Which of 13 crystals that contain carbon has a Fermi velocity of 3.729 ×10⁵ m/s, to within 0.200 ×10⁵ m/s? We calculate the Fermi velocity with RPBE in VASP, one candidate at a time. We did not relax the structures with the same method: that step had already been done with PBEsol. Before any calculation, we already know the mean atomic mass of each candidate, as listed below.

| candidate | structure | mean atomic mass (u) |
|---|---|---|
| TaC | rock salt | 96.48 |
| TaNbCN | R3m | 74.97 |
| TiWC2 | R-3m | 63.93 |
| W2C | CdI2 type | 126.56 |
| Nb2C | CdI2 type | 65.94 |
| HfTaC2 | R-3m | 95.87 |
| V2C | CdI2 type | 37.96 |
| ZrTaC2 | R-3m | 74.05 |
| ScTiC2 | R-3m | 29.21 |
| TiTaC2 | R-3m | 63.21 |
| TaSiC2 | R3m | 58.26 |
| TiWC2 | P-6m2 | 63.93 |
| TaNbC2 | P-6m2 | 74.47 |

Among crystals that contain carbon, a higher mean atomic mass has mostly gone together with a higher Fermi velocity in earlier results, and this guides our choice.

We begin with HfTaC2, for which the calculation gives 7.529 ×10⁵ m/s.

This is too high, so we turn to a crystal with a lower mean atomic mass: TaSiC2, whose mean atomic mass is 58.26 u. It gives 3.676 ×10⁵ m/s.

This is the crystal we were looking for, and the search ends here after two runs.